To find the strain along [001] under uniaxial stress that brings the density of Pt2Si (I4/mmm) to 14.600 g/cm³ (within 0.004 g/cm³), I ran a series of PBE calculations with VASP. Only the following settings are available for the runs: 0, +0.5, +1 and +1.5 %.

Starting at 0 %, the run gives 14.658 g/cm³. The value so far is too high. Since stretching a crystal usually lowers its density, the next setting to try is +1 %, and that gives 14.599 g/cm³. That meets the target within the tolerance, and the search ends here. Interpolated between the runs, the setting for exactly 14.600 g/cm³ is about +0.983 %.